Searching among crystals that contain copper for a crystal with a chosen Debye temperature

This search looks among 14 crystals that contain copper for a Debye temperature of 281.94 K within 10.00 K. Each candidate is calculated in turn with SevenNet-l3i5 in SevenNet.

From earlier calculations, mean nearest-neighbour distance is already known for each candidate:

\begin{tabular}{lrr}
\hline
candidate & structure & mean nearest-neighbour distance (Å) \\
\hline
ZrCuP & P-62m & 2.5211 \\
CuI & wurtzite & 2.6184 \\
Al2Cu2Ag & R3m & 2.6255 \\
CoCu7 & P-6m2 & 2.5435 \\
ZnCuS2 & P3m1 & 2.2971 \\
CuScO2 & R-3m & 1.9141 \\
CuAu3Sn4 & C2/m & 2.7684 \\
Cd2Cu2SeS3 & Cm & 2.3724 \\
AlGaCu2O4 & P-3m1 & 1.8969 \\
SrHfCu10 & P6/mmm & 2.5494 \\
CoCu & WC type & 2.5023 \\
Zn3CuO4 & Cm & 1.9873 \\
Cu2AgIr & C2/m & 2.6314 \\
BaCoCuAs2 & I-4m2 & 2.6022 \\
\hline
\end{tabular}

For crystals that contain copper, earlier results indicate that Debye temperature mostly falls where mean nearest-neighbour distance is larger. The search uses this to pick candidates.

A first calculation on CoCu7 yields 357.00 K. Too high. Next is CuAu3Sn4, whose mean nearest-neighbour distance of 2.7684 Å is larger, with a result of 146.26 K. Joining the last two results by a straight line gives a mean nearest-neighbour distance of about 2.6236 Å. Al2Cu2Ag, with 2.6255 Å, is nearest among those left and yields 309.37 K. Next, Cu2AgIr is chosen, since its mean nearest-neighbour distance of 2.6314 Å lies nearest to the 2.6495 Å given by a straight line through the last two results. It gives 276.44 K. Being within the tolerance, this crystal concludes the search.